### Search for the biaxial strain in its plane that gives NiSe (single layer) a target density of states near the Fermi level

The question is at which biaxial strain in its plane the density of states near the Fermi level of NiSe (single layer) reaches 1.14 states/eV per atom, within 0.01 states/eV per atom. Calculations with PBE in Quantum ESPRESSO 7.5 answer it. Runs are possible only at the following settings: 0, +1, +2 and +4 %.

A first run at +1 % gives 1.22 states/eV per atom. This value is too high. One run does not show which way to go. A second run is therefore made at 0 %. It gives 1.27 states/eV per atom. The last two results define a straight line. It meets the target near +2.6 %. The next run is at +2 %, the nearest available setting, and gives 1.18 states/eV per atom. The last change helped but fell short. The next setting, +4 %, lies further in the same direction. It gives 1.11 states/eV per atom. The search ends without a match. The target, 1.14 states/eV per atom, falls between the results for +2 % and +4 %. These two settings are adjacent. Neither lies within the tolerance. The best result is 1.11 states/eV per atom, obtained with +4 %. Interpolating linearly gives about +3.1 %.

Below, the runs are listed in the order in which they were carried out.

| strain (%) | DOS within 0.2 eV of the Fermi level (states/eV per atom) |
|---|---|
| 1 | 1.22 |
| 0 | 1.27 |
| 2 | 1.18 |
| 4 | 1.11 |